This section looks for the strain along [0001] under uniaxial stress that gives SrCaTeS (R3m) a minimum direct gap of 2.431 eV, allowing a tolerance of 0.007 eV. The calculations were carried out with PBE in SIESTA 5.4.2. The calculations were limited to the settings -2, -1, 0, +1 and +2 %. Any answer therefore refers to one of these values rather than to a point in between.

Starting at -2 % gives a value of 2.539 eV. The first run used the setting at one end of the available range, and the value it gave was too high. This meant that only the settings on one side of it were left to try, so the next run used 0 %, which gave 2.484 eV. A linear estimate based on the last two runs gives about +1.9 %. The nearest available setting is +2 %, and there the result is 2.418 eV. The target lies between the results at 0 % and +2 %, so the next run was at +1 %, between the two. It gives 2.453 eV. Although 2.431 eV falls between the results for the adjacent settings +1 % and +2 %, neither result is within the tolerance, so no suitable setting was found. The best available is +2 %, which gives 2.418 eV. A linear estimate between the two places the target at about +1.6 %.

The runs are set out below in the order they were done.

```
strain (%)  minimum direct gap (eV)
-2                            2.539
0                             2.484
2                             2.418
1                             2.453
```